The question is which of 10 crystals that contain cadmium has a formation energy of 0.10 eV/atom, within 0.01 eV/atom. The formation energy is calculated for one candidate at a time with PBE in GPAW. Values of mean nearest-neighbour distance, known for each candidate from previous calculations, are summarised in the following table.

| candidate | structure | mean nearest-neighbour distance (Å) |
|---|---|---|
| Cd3PbSe4 | Pm-3m | 2.9271 |
| Cd4TeSe3 | P3m1 | 2.6986 |
| BaSrCd4As4 | C2/m | 2.8549 |
| MgCd2Te3 | P3m1 | 2.8357 |
| Cd4HgTe5 | Imm2 | 2.8574 |
| ZnCd3Te4 | P3m1 | 2.7864 |
| Mg3CdTe4 | Cm | 2.8209 |
| InCdSn2 | Heusler | 3.2582 |
| CdPbSe2 | P-4m2 | 2.7722 |
| HfTiCd2O6 | R3 | 2.0379 |

Among crystals that contain cadmium, a larger mean nearest-neighbour distance has mostly been found together with a higher formation energy in earlier results. The choice of the next candidate was guided by this.

1. A first calculation for ZnCd3Te4 yields −0.45 eV/atom.
2. The value lies below the target, and a candidate with a larger mean nearest-neighbour distance is taken: Cd3PbSe4 (2.9271 Å), which gives −0.46 eV/atom.
3. For Cd3PbSe4, the value moved away from the target, contrary to the rule of thumb. The mean nearest-neighbour distance is therefore not the only factor, and the search goes on. With the result below the target, InCdSn2 is calculated next, as its mean nearest-neighbour distance of 3.2582 Å is larger. This yields 0.09 eV/atom.

This crystal is therefore the one that was sought, and the search ends after three runs.